Using PBE in CP2K, we look through 10 crystals of three elements one by one for an effective hole mass of 0.33 mₑ, within 0.08 mₑ. The crystal structures were relaxed beforehand with PBEsol. We already have the band gaps of all the candidates from earlier work:

```
candidate  structure  band gap (eV)
Y3SbO6            R3           3.09
Sc3BN4            Pm           0.75
ScInO3           R32           2.92
AlIn3O6           R3           1.82
Sc2ReO5         P4/n           0.63
Y5GaN6         P-6m2           1.03
YGa5N6            Cm           1.63
Si2As2O       Cmc2_1           1.10
B2PN           P-4m2           0.45
YTaO4           P2/c           4.06
```

For crystals of three elements, previous results suggest that the effective hole mass is usually larger when the band gap is larger. This steers the search.

1. A first calculation, for YGa5N6, yields an effective hole mass of 1.38 mₑ.
2. The result is too high. Choosing a smaller band gap, we take Sc2ReO5, whose band gap is 0.63 eV, and get 1.74 mₑ.
3. Contrary to the rule of thumb, Sc2ReO5 takes us further from the target. The band gap evidently does not decide everything, and we carry on. Since the value is too high, a crystal with a smaller band gap comes next. That is B2PN, at 0.45 eV, and it yields 0.27 mₑ.

That makes this the crystal we were after, and the search is complete.